## Finding the biaxial strain in the (001) plane at which Sn5Te4S (I4/mmm) reaches a set volume per atom

Target: a volume per atom of 31.7 Å³ for Sn5Te4S (I4/mmm), with a tolerance of 0.1 Å³. The setting to vary is the biaxial strain in the (001) plane, and the calculations use PBE in CP2K 2026.2. Only the settings -0.5, 0, +0.5 and +1 % are available, so the search is limited to these values.

Run one is at 0 %. It gives 32.0 Å³. The value so far is too high. Since stretching a crystal usually gives it more volume, we move to -0.5 %, which gives 31.7 Å³. This is within the tolerance, so the search ends here.